The question is which of 11 crystals of space group P4/mmm has a refractive index of 1.82, within 0.03. The refractive index is calculated with PBEsol in VASP, one candidate at a time. The table below lists the band gap of each candidate. These values come from earlier calculations.

```
candidate	band gap (eV)
BaSrO2	2.026
Ba4ZrHf2TiO12	2.385
ZrHfO4	3.334
MgCdF4	3.783
BaSrCl4	5.029
CsTlF2	2.923
AlTlF4	4.151
KN3	3.544
Ca2HfTiO6	1.664
NaLiH2	3.503
Li4SeS	2.798
```

For crystals of space group P4/mmm, earlier data link band gap and refractive index in opposite directions. A larger band gap mostly comes with a lower refractive index. The search follows this link. The first candidate is AlTlF4. Its refractive index comes out as 1.68. The value is too low. The next crystal, MgCdF4, has a smaller band gap of 3.783 eV. The result is 1.58. The result for MgCdF4 moved away from the target, against the rule of thumb. So the band gap is not all that counts. The search goes on. To raise the result, CsTlF2 is tried, with a smaller band gap of 2.923 eV. It gives 1.80. This crystal meets the target. No further candidates were checked.